## Finding the pressure that gives SrBi2O6 (P-31m) a chosen maximum zone-centre phonon frequency without LO shift

The question here is at which pressure the maximum zone-centre phonon frequency without LO shift of SrBi2O6 (P-31m) reaches 618.8 cm⁻¹, within 3.0 cm⁻¹. I answered it with r2SCAN calculations in the unnamed plane-wave code. The calculations can only be done at 0, 3, 6, 9 and 12 GPa.

The first run, at 12 GPa, gives 640.9 cm⁻¹. A value above the target at the end of the range leaves only one direction open. The run with 9 GPa comes next and gives 626.8 cm⁻¹. Following a straight line through the last two points, the target lies near 7.3 GPa. The next run is therefore at 6 GPa. It gives 611.8 cm⁻¹. Between 6 GPa and 9 GPa there is no further setting. The target of 618.8 cm⁻¹ lies between their two results. Still, both are outside the tolerance. Of the two, 6 GPa comes closest with 611.8 cm⁻¹. A linear estimate gives about 7.4 GPa for the target.

Here are all the runs in the order they were carried out.

| pressure (GPa) | max. phonon at Γ, no LO shift (cm⁻¹) |
|---|---|
| 12 | 640.9 |
| 9 | 626.8 |
| 6 | 611.8 |